### Locating the biaxial strain in the (001) plane at which HfO2 (Pca2_1) reaches a target in-plane stress

Using SIESTA 5.4.2 with LDA, we locate the biaxial strain in the (001) plane at which HfO2 (Pca2_1) reaches an in-plane stress of 5.569 GPa to within 0.700 GPa. The available settings are limited to -1.5, -0.75, +0.75 and +1.5 %.

A first run at -1.5 % gives a value of -8.135 GPa. So far the result is too low. From physics, more stretching needs more tensile stress. This points to -0.75 %, and the run gives -3.991 GPa. The last two runs define a straight line that meets the target at about +0.98 %. We therefore calculate at +0.75 %, the nearest option, which gives 3.757 GPa. A further step in the same direction, to +1.5 %, gives 7.239 GPa. The target of 5.569 GPa falls between the results of the adjacent settings +0.75 % and +1.5 %. Both miss the tolerance, so the search finds no suitable setting. The best of the two is +1.5 %, which gives 7.239 GPa, and a straight line between the results meets the target at about +1.14 %.